The aim of this part of the work was to locate the shear strain between [110] and [001] for which the mean nearest-neighbour distance of TiO2 (P4_2/mnm) equals 1.9241 Å within a tolerance of 0.0005 Å. The calculations were carried out with PET-OMAD-S+D3(BJ) in UPET. Since runs are possible only at 0, +1.8, +3.6 and +5.4 %, the answer is restricted to these values.

We began at 0 %, where the calculation yields 1.9352 Å.
With the first run at the edge of the range giving too high a value, the search could continue in one direction only, and the run at +1.8 % then gave 1.9316 Å.
From a linear estimate through the previous two runs, the target should lie at about +5.5 %. The closest setting that can be used is +5.4 %, and it gives 1.9244 Å.
This is close enough to the target of 1.9241 Å to fall within the tolerance, which ended the search.